The biaxial strain in the (001) plane at which NbCl3O (P4_2/mnm) reaches a given volume per atom

We seek the biaxial strain in the (001) plane at which NbCl3O (P4_2/mnm) has a volume per atom of 21.6 Å³, to within 0.1 Å³, and determine it with r2SCAN+D3(BJ) calculations in VASP. We are restricted to the settings -3.6, -2.4, -1.2 and 0 %, since these are the only ones for which calculations can be run.

The search starts at 0 %, where the calculation gives 22.6 Å³. The value so far is too high. Since stretching a crystal usually gives it more volume, the next setting lies on the side that corrects this, and it is -1.2 %. It gives 22.1 Å³. The last two runs, joined by a straight line, point to roughly -2.4 %. At -2.4 %, the nearest available setting, the result is 21.6 Å³. The target of 21.6 Å³ is thus met within the tolerance, and the search ends.